For ReMoS4 (R3m), runs with optB88-vdW in CP2K search for the pressure that brings the lattice parameter c to 35.319 Å, within 0.080 Å. Sampling is restricted to 0, 1.5, 3 and 6 GPa, with nothing in between.

Starting at 0 GPa yields 36.409 Å. Next is 1.5 GPa, chosen because pressure usually shortens the lattice parameters and the value so far is too high. It gives 35.777 Å.

Following a straight line through the last two runs leads to about 2.6 GPa. At 3 GPa, nearest to that, the result is 35.354 Å. This falls within the tolerance, so the search for 35.319 Å ends with three runs.